We have been determining, by calculation with MEAM in LAMMPS, which biaxial strain in the (100) plane gives Fe2CoNi (P2/m) a density of 8.06 g/cm³ to within 0.01 g/cm³. Our runs are restricted to 0, +0.8, +1.6 and +2.4 %, which means any answer must come from among these points.

At 0 %, the first calculation returned 8.33 g/cm³.

Since stretching a crystal usually lowers its density, and the value found so far was too high, the search shifted to +0.8 %, where the result was 8.24 g/cm³.

A linear estimate from the latest two points places the target at roughly +2.40 %, and the run at the nearest setting, +2.4 %, returned 8.07 g/cm³.

The result matches the target of 8.06 g/cm³ within the tolerance, and with three runs made the search was finished.